Question: which of 10 crystals that contain sulfur reaches a minimum direct gap of 1.56 eV, within 0.03 eV? Candidates are taken one by one and calculated with HSE06@PBE in GPAW 26.7.0. These values rest on structures relaxed earlier with r2SCAN+D3(BJ). Each candidate's mean atomic mass is known beforehand:

```json
[
  {"candidate": "HfSeS (R3m)", "mean atomic mass (u)": 96.5},
  {"candidate": "WMo3S8 (Cm)", "mean atomic mass (u)": 60.7},
  {"candidate": "Ga2SeS (C2/m)", "mean atomic mass (u)": 62.6},
  {"candidate": "ZrHfSnS6 (P3m1)", "mean atomic mass (u)": 64.5},
  {"candidate": "Al2Ga6Te3Se3S2 (Pm)", "mean atomic mass (u)": 72.3},
  {"candidate": "GaInS2 (P3m1)", "mean atomic mass (u)": 62.2},
  {"candidate": "Sn4TeSe4S3 (P3m1)", "mean atomic mass (u)": 84.5},
  {"candidate": "Mo4Se7S (P3m1)", "mean atomic mass (u)": 80.7},
  {"candidate": "In4TeSe2S (Cm)", "mean atomic mass (u)": 97.1},
  {"candidate": "Pt2SnS6 (P-31m)", "mean atomic mass (u)": 77.9}
]
```

Among crystals that contain sulfur, a higher mean atomic mass has mostly gone with a smaller minimum direct gap in earlier results. The search uses this to pick candidates. We start with Pt2SnS6. Its minimum direct gap comes out as 2.04 eV. Too high, so a higher mean atomic mass is wanted next. HfSeS, with 96.5 u, gives 1.88 eV. Above the target. Next is In4TeSe2S, with a mean atomic mass of 97.1 u, which is higher. The calculation gives 1.01 eV. After three runs, the search ends without a match. The results so far, together with the rule that guided the search, place the wanted mean atomic mass between 96.5 u and 97.1 u, but none of the untried candidates falls in that range. The closest result was that of HfSeS, at 1.88 eV.